### Searching films that contain gallium for a given ionisation energy

This section looks for one among 10 films that contain gallium with an ionisation energy of 6.01 eV, within 0.06 eV. Candidates are calculated one at a time with PBEsol in VASP 6.6.1.

Below, the mean nearest-neighbour distance of each candidate is given. All values stem from earlier calculations.

\begin{tabular}{lrrr}
\hline
candidate & crystal structure & film & mean nearest-neighbour distance (Å) \\
\hline
Sc2GaN3(10-10) & – & 8 Å, Sc at the surface & 2.0181 \\
Ga3AsP2(100) & I-4m2 & 5.8 Å & 2.3625 \\
Ga5Sb2As3(110) & – & 10 Å, Sb at the surface & 2.4619 \\
Ga2InCuO4(11-20) & P-6m2 & 4.5 Å & 1.8921 \\
Al2GaInN4(010) & Cm & 8.1 Å & 1.8920 \\
AlGa4P5(100) & I-4m2 & 3.9 Å & 2.2850 \\
GaIn3N4(010) & Cm & 8.6 Å & 2.0147 \\
Al2GaSb3(11-20) & P3m1 & 4.4 Å & 2.6166 \\
AlGa2N3(100) & Cmc2\_1 & 14.2 Å & 1.8873 \\
Ga5InN6(10-10) & P31m & 14.6 Å & 1.9294 \\
\hline
\end{tabular}

Among films that contain gallium, the mean nearest-neighbour distance and the ionisation energy mostly move in opposite directions. So a larger mean nearest-neighbour distance points to a lower ionisation energy. This guides the next choice. The search begins with GaIn3N4(010), which gives 5.45 eV. Since this is too low, AlGa2N3(100) is chosen next. Its mean nearest-neighbour distance, 1.8873 Å, is smaller. It gives 6.04 eV. That matches the target. No further crystal needs to be checked.